# Selection of a crystal with a target formation energy from crystals that contain tungsten

Among 12 crystals that contain tungsten, a crystal is sought whose formation energy equals -0.2773 eV/atom to within 0.0600 eV/atom. Candidates are calculated one after the other with r2SCAN+rVV10 in VASP.

Values of the mean nearest-neighbour distance, known from earlier calculations, are tabulated below for all candidates.

```
candidate  structure  mean nearest-neighbour distance (Å)
NbWS4          P-6m2                                2.443
CrWO6           Amm2                                1.713
WMo3Se8         Imm2                                2.531
WMo3S8          Imm2                                2.404
TiWC             R3m                                2.104
ReWSeS3         P3m1                                2.419
WMoO6             Pm                                1.776
WMoTeSe3       P-3m1                                2.569
TaWSeS3         C2/m                                2.444
WMo3Te8         Imm2                                2.724
ReW2MoSe8       Pmm2                                2.520
WMoS4          P-6m2                                2.406
```

For crystals that contain tungsten, earlier results indicate that the formation energy is mostly higher where the mean nearest-neighbour distance is larger. The choice of the next candidate follows this.

A first calculation for CrWO6 yields -1.8680 eV/atom. As the value falls short of the target, the next candidate is chosen with a larger mean nearest-neighbour distance. This is WMoTeSe3 (2.569 Å), which yields -0.5226 eV/atom. With the value too low, WMo3Te8 is chosen next for its larger mean nearest-neighbour distance of 2.724 Å. Its result is -0.2478 eV/atom. Having reached the target after three runs, the search ends with this crystal.